Crystals of space group Imm2 screened by mean nearest-neighbour distance

Which of 9 crystals of space group Imm2 has a mean nearest-neighbour distance of 2.054 Å, within 0.020 Å? Candidates are calculated one by one with MACE-MPA-0 in MACE. For all candidates, the mean atomic mass is available beforehand:

| candidate | mean atomic mass (u) |
|---|---|
| Al2CoNi | 42.90 |
| Zn2CrTe3 | 94.26 |
| In2GeTe2S2 | 88.80 |
| Si6Ge3Sn2C5 | 42.74 |
| Ti2Cr2CuAgS8 | 44.83 |
| GaIn2P3 | 65.38 |
| Sn2Pb3Te3S2 | 130.59 |
| AlGa4AsP4 | 50.47 |
| Ti2NbCN2 | 38.11 |

Among crystals of space group Imm2, those with a higher mean atomic mass mostly have a larger mean nearest-neighbour distance, according to earlier results. The choice follows that.

To begin, In2GeTe2S2 was calculated. It gives 2.611 Å. To bring the value down, the next candidate has a lower mean atomic mass: Si6Ge3Sn2C5 (42.74 u). It returns 2.058 Å. With this result, the crystal sought is identified.